At which biaxial strain in the (0001) plane does Mg2Cu3Au (R-3m) reach a mean nearest-neighbour distance of 2.687 Å, within 0.002 Å? This is determined by calculations with SevenNet-l3i5 in SevenNet. The data set contains runs at -0.75, 0, +0.75 and +1.5 % and at no other settings.

The first run, at 0 %, gives 2.659 Å. The current value is too low. Since stretching a crystal usually moves its atoms apart, the next setting is +1.5 %, which gives 2.686 Å. The result matches 2.687 Å within the tolerance. The search ends after two runs.